Finding the pressure that gives Sb4N3F3 (C2/m) the density I want

The aim is to locate the pressure for which the density of Sb4N3F3 (C2/m) comes to 6.983 g/cm³ within 0.060 g/cm³, using PBEsol in VASP. Keep in mind that the available settings are limited to 0, 3, 6 and 12 GPa.

A first calculation at 12 GPa comes out at 7.450 g/cm³. The value so far is too high, and since pressure raises the density, the next setting to try is 3 GPa, which gives 6.699 g/cm³. Following a linear estimate based on the last two runs, the target lies near 6.4 GPa. The nearest available choice, 6 GPa, gives 6.996 g/cm³. The result is within the tolerance, which ends the search after three runs.